For CuPbO2 (P4/nmm), I look for the biaxial strain in the (001) plane that brings the density to 7.787 g/cm³, with a tolerance of 0.010 g/cm³. Each run is a rev-vdW-DF2 calculation in VASP. I can only run the calculation at the following settings: -1.6, -0.8, 0, +0.8 and +1.6 %.

I start with a run at 0 % and obtain 7.898 g/cm³. My result is too high at this point. Since stretching a crystal usually lowers its density, the next setting should be +0.8 %. It gives 7.829 g/cm³. Fitting a straight line through the two latest runs, I estimate +1.29 %. At +1.6 %, the closest setting available, the value is 7.758 g/cm³. I have to stop here without a setting that works. The target, 7.787 g/cm³, falls between the results for +0.8 % and +1.6 %, and these are adjacent settings. The nearer result belongs to +1.6 % (7.758 g/cm³). Linear interpolation gives about +1.27 % for the target.

To close, I list the runs described above in the table below, kept in the order in which I ran them.

```
strain (%)  density (g/cm³)
0                     7.898
0.8                   7.829
1.6                   7.758
```